**Finding a crystal with a given minimum direct gap among crystals of space group Cm that contain oxygen**

Which of 12 crystals of space group Cm that contain oxygen has a minimum direct gap of 4.31 eV, within 0.09 eV? We calculated the minimum direct gap with r2SCAN in GPAW, one candidate at a time. We took the structures from earlier relaxations with PBE.

For each candidate, the table gives the known mean atomic mass.

```
candidate   mean atomic mass (u)
Sc3InO6                     34.6
HfIn2GeO7                   53.9
Zr2HfGeO8                   46.8
Sc3AlO6                     25.8
Cd4B3SbO10                  42.4
Y3AlO6                      39.0
Al3BiO6                     38.6
In2SiGeO7                   40.2
Al3InO6                     29.2
ScGa2InO6                   39.5
Al3GaO6                     24.7
HfNb2GeO8                   47.1
```

Earlier results for crystals of space group Cm that contain oxygen show that those with a higher mean atomic mass mostly have a smaller minimum direct gap. We used this to guide the choice.

Sc3InO6 was calculated first. It gives 4.16 eV.

The value is too low. The next candidate, Al3InO6, has a lower mean atomic mass of 29.2 u and gives 3.24 eV.

The result for Al3InO6 moved away from the target, against the rule of thumb. The mean atomic mass is not all that counts. To raise the result, we chose Al3GaO6, whose mean atomic mass is lower (24.7 u). This gives 4.47 eV.

The linear estimate for the mean atomic mass is 25.3 u. Among those left, Sc3AlO6 is closest, at 25.8 u. Its value is 4.32 eV.

This crystal meets the target of 4.31 eV, and the search ends.